## Strain along [0001] under uniaxial stress needed for a chosen c-axis Drude plasma energy in MoP (WC type)

This entry tracks a search for the strain along [0001] under uniaxial stress that brings the c-axis Drude plasma energy of MoP (WC type) to 6.27 eV, within 0.01 eV, using AM05 calculations in VASP 6.6.1. Calculations are available only at the following settings: -0.8, 0, +0.8 and +1.6 %.

Starting from +0.8 %, the first result is 6.22 eV.

The result lies below the target. To learn which way to move, a second run was made at +1.6 %, and it gives 6.27 eV.

That is close enough to the target of 6.27 eV, and the search ends.